At which strain along [001] under uniaxial stress does the volume per atom of MgMnTe2 (P-4m2) reach 32.147 Å³, within 0.010 Å³? We answer this with MACE-MPA-0+D3(BJ) calculations in MACE 0.3.16. The calculations can be set up for the following settings and no others: -1.2, 0, +1.2 and +2.4 %.

Starting at 0 % gives 32.225 Å³. So far the result is too high. We know that stretching a crystal usually gives it more volume. This points to -1.2 % as the next setting, which gives 32.146 Å³. The value is close enough to the target, so the search ends after two runs.